At what share of Se replaced by S does the band gap of GeSe2 (Ibam) reach 0.8 eV, within 0.1 eV? Calculations with PBE+D3(BJ) in GPAW answer the question. Runs were possible at a fixed set of values, namely 0, 25, 75 and 100 %.

The search begins at 0 %, which gives 0.6 eV.

The first result, from an end of the range, was too low. All remaining settings lie on one side of it. The next choice is 75 %. That run returns 1.3 eV.

By a linear estimate, the target lies near 21 %. The next run uses the closest setting, 25 %. It returns 0.8 eV.

This result is close enough to the target of 0.8 eV. The search is over after three runs.